We determine the biaxial strain in the (001) plane at which In (I4/mmm) attains a Fermi velocity of 15.08 ×10⁵ m/s to within 0.01 ×10⁵ m/s, using PBEsol in the unnamed plane-wave code. Only the settings 0, +0.5, +1 and +1.5 % are admissible for the calculations.

The search begins at 0 %, with a result of 15.11 ×10⁵ m/s. The opening run at the edge of the range produced a value that is too high. With one side excluded, the search continues at +1 %, which yields 15.01 ×10⁵ m/s.

The last two results, joined by a straight line, meet the target at roughly +0.30 %. At +0.5 %, the nearest setting, the calculation yields 15.08 ×10⁵ m/s. This lies within the tolerance, and the search ends after three runs.

All runs described above are listed below in the order performed.

| strain (%) | mean Fermi velocity (×10⁵ m/s) |
|---|---|
| 0 | 15.11 |
| 1 | 15.01 |
| 0.5 | 15.08 |